We look for the pressure that brings the lattice parameter a of LiCuAgS2 (I-4m2) to 3.5145 Å, to within 0.0060 Å, with PBEsol calculations run in VASP. You can run the calculation at 0, 2, 4 and 8 GPa, but at no other setting.

The run at 0 GPa comes first and returns 3.6387 Å.
The current result is too high. Because pressure usually shortens the lattice parameters, the step goes to 2 GPa. It gives 3.6006 Å.
A straight line through the last two results points to roughly 6.5 GPa. We take 8 GPa, the nearest setting available, and get 3.5107 Å.
The result is close enough to 3.5145 Å, and the search ends here.